This search looked among 14 crystals of four elements for one with a maximum zone-centre phonon frequency without LO shift of 422 cm⁻¹, within 50 cm⁻¹, calculating one candidate after another with r2SCAN+D3(BJ)-ATM in the unnamed code.

Each candidate's mean nearest-neighbour distance, known from previous calculations, is shown in the table below.

\begin{tabular}{lrr}
\hline
candidate & structure & mean nearest-neighbour distance (Å) \\
\hline
GaIn3BiAs3 & Amm2 & 2.6228 \\
MgCdSn2P4 & I-4 & 2.5218 \\
Ba2TaAlO6 & Fm-3m & 2.1434 \\
Ba2HfTiO6 & Fm-3m & 2.1747 \\
Al2InAsP2 & P3m1 & 2.3968 \\
NaLuSeS & I4\_1md & 2.7092 \\
Ba2CuO2F & R-3m & 2.2285 \\
YScV2O8 & I-4 & 1.8139 \\
TaCuAg2Te4 & P-42m & 2.6243 \\
Zr2SiGeO8 & I-4m2 & 1.7555 \\
Sr2HfSiO6 & Fm-3m & 2.0141 \\
CaInAsO & P6\_3mc & 2.2860 \\
ZnCdC2O6 & R-3 & 1.4678 \\
Ca2H3NO6 & P-62m & 1.3106 \\
\hline
\end{tabular}

For crystals of four elements, a larger mean nearest-neighbour distance had mostly gone with a lower maximum zone-centre phonon frequency without LO shift in earlier results, and this was used to decide which candidate to try.

First, GaIn3BiAs3 was calculated: 215 cm⁻¹. The result was too low. Next came Al2InAsP2, with a smaller mean nearest-neighbour distance of 2.3968 Å, which gave 441 cm⁻¹. This crystal met the target within the tolerance, so the search ended here.